### Biaxial strain in the (0001) plane and the mean nearest-neighbour distance of Ti4AlN3 (P6_3/mmc)

Target: a mean nearest-neighbour distance of 2.1848 Å for Ti4AlN3 (P6_3/mmc), within 0.0020 Å. Variable: biaxial strain in the (0001) plane. Method: WC in SIESTA. Runs can be made only at -2, -1, 0, +1 and +2 %. Settings in between cannot be run.

The first run is at 0 %. It gives 2.1723 Å.
Because stretching a crystal usually moves its atoms apart and the current value is too low, the next setting to try is +1 %. This yields 2.1807 Å.
Right direction, too short a step. So +2 % is next. Result: 2.1895 Å.
The search ends without a match. The target 2.1848 Å falls between the results for +1 % and +2 %, two neighbouring settings. Neither lies within the tolerance. +1 % comes closest, at 2.1807 Å. Linear interpolation puts the target near +1.5 %.